We set out to find which of 10 crystals of four elements has a formation energy of -1.5434 eV/atom, within 0.1000 eV/atom, calculating the formation energy with PBE in the unnamed plane-wave code for one candidate at a time.

Earlier calculations have already given the mean nearest-neighbour distance for every candidate, and these values are collected in the following table.

| candidate | structure | mean nearest-neighbour distance (Å) |
|---|---|---|
| SrCaTi2O6 | P4/mmm | 2.11 |
| CsScW2O8 | P-3m1 | 1.95 |
| ScMn2SbO6 | Fm-3m | 2.14 |
| Sr4Zr3SnO12 | P4/m | 2.20 |
| Al3Ga3Bi2As4 | Cm | 2.53 |
| TiRuPb2O6 | I4/m | 2.13 |
| ZnFeC2O6 | R-3 | 1.47 |
| Zr3Al2W3C4 | P-3m1 | 2.30 |
| NiPd2IrGe2 | P2_1/m | 2.42 |
| Cd4SnTe2S3 | I4mm | 2.69 |

Within crystals of four elements, earlier results show the mean nearest-neighbour distance and the formation energy rising together for the most part, with a larger mean nearest-neighbour distance mostly meaning a higher formation energy, and this informed the order of the search.

The search opened with Cd4SnTe2S3, which gave -0.3620 eV/atom.

This is too high, so we turned next to a crystal with a smaller mean nearest-neighbour distance, namely Zr3Al2W3C4, whose mean nearest-neighbour distance is 2.30 Å. It gave -0.4435 eV/atom.

That was higher than wanted, so the search continued with CsScW2O8, which has a smaller mean nearest-neighbour distance at 1.95 Å. Its result was -2.5568 eV/atom.

From a linear estimate based on the last two results we expected the target near a mean nearest-neighbour distance of 2.12 Å, so we took TiRuPb2O6, the closest remaining candidate at 2.13 Å, and obtained -1.6133 eV/atom.

The search therefore stopped with this crystal as the one being looked for.